Finding the share of Al replaced by Ga at which AlAgS2 (P3m1) reaches the wanted mean nearest-neighbour distance

This report tracks a search for the share of Al replaced by Ga that brings the mean nearest-neighbour distance of AlAgS2 (P3m1) to 2.419 Å within 0.001 Å, using HSE06 in the unnamed code. At present, runs can be done only at 0, 33.3, 66.7 and 100 %.

Starting at 100 % gives 2.446 Å. Result of the first run: too high, at the end of the range of settings. The search therefore continues on the one remaining side, with 66.7 %, which gives 2.423 Å. The last step went the right way but not far enough, so the next run is at 0 %, further on. It gives 2.413 Å. The last two runs, joined by a straight line, point to about 40 %. The nearest setting available is 33.3 %, which gives 2.417 Å. The search ends without a match. Between the neighbouring settings 33.3 % and 66.7 % the result crosses 2.419 Å, but neither falls within tolerance. 33.3 % comes closest, with 2.417 Å, and a straight line between the two gives about 44 %.

Runs to date, in order of execution:

```
share replaced (%)  mean nearest-neighbour distance (Å)
100                                               2.446
66.7                                              2.423
0                                                 2.413
33.3                                              2.417
```